Adjusting biaxial strain in the (010) plane to reach a target volume per atom for Al2GaInO6 (Cm)

Search over biaxial strain in the (010) plane for Al2GaInO6 (Cm): the volume per atom should come to 11.33 Å³ within 0.04 Å³. Calculations: PBEsol, VASP. Calculations can be done at 0, +1.5, +3 and +4.5 % only.

The first run, at +4.5 %, gives 11.57 Å³.

The value so far is too high. Since stretching a crystal usually gives it more volume, the next setting is +3 %, which gives 11.31 Å³. This meets the target within the tolerance, and no further runs are needed.